Finding the thickness of a hydrogen-capped film with (111) faces that gives Si (diamond) a chosen ionisation energy

At which thickness of a hydrogen-capped film with (111) faces does the ionisation energy of Si (diamond) come to 4.75 eV? The tolerance is 0.01 eV. To answer this, I ran PBE calculations in VASP 6.6.1. The calculations can only be done at 6.3, 9.5, 12.6 and 15.8 Å.

The search begins at 9.5 Å. Here the result is 4.84 eV. The result is above the target. With only one run, the direction is not yet known. A second run at 6.3 Å gives 4.94 eV. The value moved away from the target. I therefore switched to the other side, to 12.6 Å. The result is 4.79 eV. The value moved toward the target, but it did not reach it. So I went further, to 15.8 Å. The result is 4.75 eV. The result matches 4.75 eV within the tolerance. So the search stops after four runs.

The runs described so far are listed below. The first run is at the top.

| thickness (Å) | ionisation energy (eV) |
|---|---|
| 9.5 | 4.84 |
| 6.3 | 4.94 |
| 12.6 | 4.79 |
| 15.8 | 4.75 |